Choosing the strain along [100] under uniaxial stress that gives BiI (C2/m) a target minimum direct gap

At which strain along [100] under uniaxial stress does BiI (C2/m) reach a minimum direct gap of 0.62 eV, within 0.01 eV? This is answered with PBE+D3(BJ) calculations in VASP. Only the settings 0, +0.75, +1.5 and +2.25 % are available for calculation.

Run 1 is at +2.25 % and gives 0.70 eV.

At the starting setting, which lies at one end of the range, the value came out too high. All remaining candidates lie on one side of this setting. Of these, +1.5 % was run next. Its result is 0.67 eV.

A linear estimate from the last two runs places the target near +0.25 %. The run at 0 %, the nearest available setting, gives 0.59 eV.

A linear estimate gives about +0.56 %. The nearest setting that can be used is +0.75 %. It gives 0.63 eV.

This result matches the target of 0.62 eV within the tolerance. The search ends here, after four runs.